At which strain along [001] under uniaxial stress does the volume per atom of AlAs (zinc blende) reach 21.63 Å³, within 0.01 Å³? This question is answered by calculations with GFN1-xTB in tblite. The setup permits calculations at -1.6, -0.8, 0, +0.8 and +1.6 %, and no other values can be chosen.

The first run, at 0 %, gives 21.70 Å³. The value obtained so far is too high. Since stretching a crystal usually gives it more volume, the next run uses -0.8 %, which gives 21.67 Å³. A straight line through the last two runs reaches the target at about -1.87 %. The nearest available setting is -1.6 %, which gives 21.63 Å³. The result falls within the tolerance, and the search stops after three runs.

The following table records each of the preceding runs, arranged in the order in which they were made.

| strain (%) | volume per atom (Å³) |
|---|---|
| 0 | 21.70 |
| -0.8 | 21.67 |
| -1.6 | 21.63 |